### Finding the biaxial strain in the (10-10) plane that gives SiGe5N8 (R-3m) its desired strain normal to the plane

Calculations with PBEsol, performed in VASP, are used to locate the biaxial strain in the (10-10) plane at which SiGe5N8 (R-3m) has a strain normal to the plane of 1.03 %, within 0.09 %. Calculations are available only at the following settings: -2, -1, +1 and +2 %.

The first run, at -1 %, gives 0.47 %. It is well established that a crystal that is stretched in a plane usually gets thinner across it. As the current result was too low, the setting -2 % was the sensible next choice, and it returned 0.98 %. The result falls within the tolerance, which concludes the search.